### Workflow record: electron affinity of Al2SeS (single layer) controlled by biaxial strain in its plane

Runs with PBEsol in VASP were made to find the biaxial strain in its plane at which Al2SeS (single layer) had an electron affinity of 4.059 eV, within 0.006 eV. The set of settings at which runs could be made was restricted to 0, +1.5, +3 and +6 %.

At +1.5 %, the first run gave 4.074 eV. As the value exceeded the target and one run could not show the direction, a second run was made at 0 %. It returned 4.060 eV. With the result within the tolerance around the target of 4.059 eV, the search was complete after two runs.